The search covers 9 crystals that contain germanium. The target is a longitudinal speed of sound of 4.6 km/s with a tolerance of 0.1 km/s, and each candidate is calculated singly with PET-OMat-S in UPET.

The starting point is the mean nearest-neighbour distance of each candidate, taken from earlier calculations. The table lists them.

| candidate | mean nearest-neighbour distance (Å) |
|---|---|
| Ag2HgGeTe3Se (Ama2) | 2.6447 |
| Zr2NbGe6 (C222) | 2.7242 |
| Si7GeSnC3 (Cm) | 2.0565 |
| Si3GeSnC (Cm) | 2.1428 |
| Ir4SiGe3 (Pm) | 2.4756 |
| Si6GeSnC4 (Cm) | 2.0122 |
| MnCrGeP (P3m1) | 2.3372 |
| TiMoGe (P3m1) | 2.6144 |
| Ni3IrSi2Ge2 (Pm) | 2.3565 |

Among crystals that contain germanium, a larger mean nearest-neighbour distance mostly goes with a smaller value of the longitudinal speed of sound, according to earlier results. The search uses this relation.

For the first candidate, Ni3IrSi2Ge2, the longitudinal speed of sound is 5.3 km/s. The result is above the target. Moving to a larger mean nearest-neighbour distance leads to Ir4SiGe3, whose mean nearest-neighbour distance is 2.4756 Å. The calculation gives 4.6 km/s. It meets the target of 4.6 km/s within the tolerance. The search ends after two runs.